Calculations with PBEsol in Quantum ESPRESSO serve to determine the biaxial strain in the (0001) plane at which GaBAs2 (R3m) reaches a Young's modulus of 143.0 GPa, within 0.7 GPa. Calculations can be carried out only at the following settings: 0, +0.8, +1.6 and +2.4 %.

The first run, at 0 %, gives 157.5 GPa. With the first run at the end of the available range and its result too high, all remaining candidates lie on one side. +0.8 % is tried next and gives 152.9 GPa. A straight line through the last two runs reaches the target at about +2.52 %. The nearest available setting is +2.4 %, which gives 142.8 GPa. The search is complete, since this value is within the tolerance.